Among 13 crystals that contain nitrogen, a crystal with a minimum direct gap of 0.416 eV, within 0.090 eV, is sought. Each minimum direct gap comes from a PBE calculation in Quantum ESPRESSO, done one candidate after another.

For the candidates, earlier calculations provide the volume per atom listed here.

| candidate | structure | volume per atom (Å³) |
|---|---|---|
| Hf2SiN4 | I-42d | 12.6 |
| Ge2SiN4 | P2_1/m | 12.0 |
| NaHfCuN2 | P-4m2 | 15.8 |
| LiPN2 | I-42d | 9.5 |
| LiNO2 | Imm2 | 10.7 |
| WN2 | P6_3/mmc | 9.7 |
| YSc8InN10 | P-1 | 12.0 |
| LaYN2 | C2/m | 16.8 |
| Y3Sc2AlN6 | P3m1 | 12.6 |
| Sc8AlGaN10 | R-3m | 11.0 |
| YGa2B3N6 | P3m1 | 9.6 |
| Sc4Al2InN7 | R3m | 10.8 |
| Y3GaN4 | P-43m | 16.6 |

In earlier results for crystals that contain nitrogen, crystals with a larger volume per atom mostly show a smaller minimum direct gap, and the candidates are chosen accordingly.

The search begins with NaHfCuN2, which gives 0.766 eV. Too high. Next comes Y3GaN4, whose volume per atom is larger at 16.6 Å³, and it gives 0.435 eV. The search is complete, since this crystal's result is within the tolerance.